The question addressed here is the shear strain between [100] and [001] needed for the mean nearest-neighbour distance of Al2CoNi (P4/mmm) to reach 2.4488 Å within 0.0020 Å. It is answered by PBE calculations run in VASP. Calculations are available only at 0, +1.5, +3 and +4.5 %.

The initial run is made at 0 % and gives 2.4837 Å. A value that is too high at the extreme setting of the range leaves only one direction open. The search continued with +1.5 % and obtained 2.4721 Å. A linear estimate from the last two runs places the target near +4.5 %. The closest setting that can be used is +4.5 %, and it yields 2.4485 Å. The result is close enough to 2.4488 Å to lie within the tolerance, so the search stops here.